I ask at which shear strain between [1-100] and [0001] the minimum direct gap of Li8PbO6 (R-3) reaches 2.532 eV, within 0.007 eV, and answer it with PBEsol calculations in VASP. I can only run calculations at the following settings: 0, +2.25, +4.5 and +6.75 %.

At 0 % the result is 2.680 eV. I began at an extreme setting, and the value came out too high. That leaves the settings on a single side, and of these I take +4.5 % next. The result is 2.589 eV. From the last two runs, a straight line points to about +7.3 %. At +6.75 %, the nearest available setting, the result is 2.536 eV. This meets the target of 2.532 eV within the tolerance, so no further run is needed.